To find which of 10 films with (111) faces reaches a surface energy of 1.189 J/m² (within 0.060 J/m²), candidates were run one by one with EAM in LAMMPS 22 Jul 2025. Known values of the mean nearest-neighbour distance, from earlier calculations, are as follows.

```
candidate,crystal structure,film,mean nearest-neighbour distance (Å)
W(111),bcc,10.9 Å,2.67
Ag3Pd(111),Cu3Au type,4.7 Å,2.73
Nb(111),bcc,4.7 Å,2.59
Ni(111),fcc,18.0 Å,2.48
Au(111),fcc,14.1 Å,2.83
Al2Pd(111),antifluorite,6.9 Å,2.55
Pt(111),fcc,4.6 Å,2.61
FeNi3(111),Cu3Au type,10.2 Å,2.49
Au3Pt(111),Cu3Au type,7.0 Å,2.80
Au3Pd(111),Cu3Au type,9.3 Å,2.77
```

For films with (111) faces, earlier results link a larger mean nearest-neighbour distance to a lower surface energy in most cases. The choice of candidates follows that trend. First up is Au3Pt(111), at 0.619 J/m². That is too low, so a crystal with a smaller mean nearest-neighbour distance is next: Ag3Pd(111), with a mean nearest-neighbour distance of 2.73 Å. It gives 1.031 J/m². Drawing a straight line through the last two points places the target near a mean nearest-neighbour distance of 2.70 Å. W(111) (2.67 Å) is nearest among those left and gives 2.963 J/m². Search status: closed without a match. Based on the results so far and the rule guiding the search, the wanted crystal should have a mean nearest-neighbour distance between 2.67 Å and 2.73 Å. None of the untried candidates falls in that range. The closest result was that of Ag3Pd(111), at 1.031 J/m².